We looked for a mean nearest-neighbour distance of 2.542 Å, within 0.040 Å, among 14 crystals of space group Cmm2. One candidate at a time was calculated with r2SCAN in VASP. The candidates and their known mean atomic mass are listed below.

\begin{tabular}{lr}
\hline
candidate & mean atomic mass (u) \\
\hline
Zr2Ta5NbSi4 & 108 \\
Ta2MoO8 & 53 \\
Mg2BiSb3O12 & 45 \\
Zn2BeCdTe2Se2 & 83 \\
YNbV5Sn6 & 88 \\
V2MoO8 & 30 \\
W3Mo5 & 129 \\
Nb2Cd3Sb2P2 & 92 \\
Sc3Al3Ga2N8 & 29 \\
V2WMoSi8 & 51 \\
TiIrW2O8 & 61 \\
In5CuSe4S4 & 77 \\
Nb2MoO8 & 37 \\
Ba3Ti2SnO9 & 51 \\
\hline
\end{tabular}

Among crystals of space group Cmm2, a higher mean atomic mass mostly goes with a larger mean nearest-neighbour distance, according to earlier results. We use this to guide the search. We started with V2MoO8, which gave 1.729 Å. Since the value was below the target, we chose a crystal with a higher mean atomic mass. The choice was Nb2Cd3Sb2P2, at 92 u, which gave 2.545 Å. It is therefore the crystal that was looked for. The search required two runs.